### Screening crystals of four elements by volume per atom

The task: find one of 13 crystals of four elements whose volume per atom is 15.4 Å³, within 1.0 Å³. We calculate candidates one by one with PBE in GPAW.

Each candidate comes with a known mean atomic mass, listed below.

| candidate | mean atomic mass (u) |
|---|---|
| Ti4Ni3PtSi4 (P-43m) | 56.25 |
| Cs2LiInI6 (P4/mmm) | 114.90 |
| CaMgRh4O8 (F-43m) | 43.14 |
| La2HfCoO6 (Fm-3m) | 61.12 |
| NbVCN (P-6m2) | 42.47 |
| NaNbAl2O6 (P4mm) | 26.59 |
| LaNiBN (P4/nmm) | 55.60 |
| CsTlIBr2 (P4/mmm) | 124.80 |
| RbKCu2F6 (Fm-3m) | 36.56 |
| AlGaInN3 (P3m1) | 42.26 |
| Ti2AlPt2P (R3m) | 90.64 |
| SrCoSeO2 (P4/mmm) | 51.50 |
| GeBi2Te3Se (Imm2) | 136.05 |

Among crystals of four elements, a higher mean atomic mass mostly goes with a larger volume per atom, as earlier results show. This guides our next pick. The search begins with RbKCu2F6, at a volume per atom of 13.9 Å³. Below the target. Next comes AlGaInN3, with a higher mean atomic mass of 42.26 u. It gives 12.9 Å³. AlGaInN3 breaks the rule of thumb. Its result moves away from the target. The mean atomic mass alone does not decide. We continue. We need a higher value, so we move to a higher mean atomic mass. SrCoSeO2 has 51.50 u and gives 15.9 Å³. This crystal meets the target. No further calculation is needed.